**Screening crystals that contain yttrium for a target effective electron mass**

We search 8 crystals that contain yttrium for a crystal whose effective electron mass is 0.159 mₑ to within 0.020 mₑ. Each candidate is calculated separately with LAK, using VASP. From earlier calculations we already know the minimum direct gap of every candidate, as the following table shows.

```
candidate          minimum direct gap (eV)
YSc2In2N5 (R3m)                        2.3
LuYAl2O6 (P4/mmm)                      4.3
Y2Sc2InN5 (R-3m)                       1.9
YGaIn4N6 (P3)                          1.2
YAlIn2N4 (Cm)                          1.6
YAlN2 (R3m)                            3.1
YScGaN3 (Imm2)                         2.2
KYZr2O6 (Amm2)                         4.8
```

Earlier results for crystals that contain yttrium show that those with a larger minimum direct gap mostly have a larger effective electron mass, and we use this to guide the choice. The first candidate is KYZr2O6, and its effective electron mass comes out as 1.304 mₑ. The result lies above the target, so we pick YGaIn4N6, whose minimum direct gap of 1.2 eV is smaller. Its result is 0.155 mₑ. With this result inside the tolerance, the search stops here, after two runs.